The aim is to find the strain along [001] under uniaxial stress at which In2AuSn2 (C2/c) has a density of 8.73 g/cm³, to within 0.01 g/cm³. Calculations use r2SCAN in VASP. The available settings are 0, +1.2, +2.4 and +3.6 %. No other settings can be run.

First run: 0 %, giving 8.83 g/cm³. The value so far is too high. Since stretching a crystal usually lowers its density, the next setting is +2.4 %. It gives 8.77 g/cm³.

Drawing a straight line through the last two results gives about +4.0 %. At +3.6 %, the nearest setting, the result is 8.73 g/cm³. This lies within the tolerance. The search stops here, after three runs.